### Adjusting isotropic strain to reach a target band gap in Se (P3_121)

Target for this series: a band gap of 0.90 eV for Se (P3_121), within 0.02 eV, by adjusting the isotropic strain. Calculations are done with PBE in the unnamed code. Calculations could be carried out only at the following settings: -1.55, -1.42, -0.33, 0, +0.51, +0.71, +2.86, +4.95 and +5.55 %.

A first calculation was made at +0.71 %. It gave 1.01 eV. The value exceeds the target, and one run alone does not indicate the direction. A second run at -0.33 % gave 1.06 eV. A straight line through the last two runs reaches the target at about +3.00 %. The nearest available setting, +2.86 %, gave 0.89 eV. The result agrees with the target of 0.90 eV within the tolerance, so no further runs are needed. The search took three runs.